# Searching among crystals of space group Cmmm for a crystal with a set shear modulus

Which of 10 crystals of space group Cmmm has a shear modulus of 33.99 GPa, within 3.00 GPa? I calculate the shear modulus with SevenNet-l3i5 in SevenNet, one candidate at a time.

I list below the known volume per atom of the candidates, as obtained in earlier calculations.

| candidate | volume per atom (Å³) |
|---|---|
| Mn2InB2 | 10.7 |
| Pb4TeSe3 | 31.4 |
| NbV3O8 | 11.0 |
| La2CdCu2 | 24.5 |
| Ge4TeSe3 | 23.9 |
| Sn4TeSe3 | 28.9 |
| BaSrHf2O6 | 14.5 |
| MnWMoB2 | 10.6 |
| Al8CoRh2IrRu4 | 13.5 |
| TiMnO4 | 10.3 |

The choice follows what earlier results show for crystals of space group Cmmm, namely that the shear modulus tends to fall as the volume per atom rises.

My first run is for La2CdCu2, and the result is 13.43 GPa. Too low, so I move to a smaller volume per atom and pick BaSrHf2O6 (14.5 Å³). The result is 93.42 GPa. Linear estimate from the last two runs: a volume per atom of about 21.9 Å³. Of those left, Ge4TeSe3 (23.9 Å³) is nearest and gives 33.25 GPa. This crystal meets the target, and I end the search.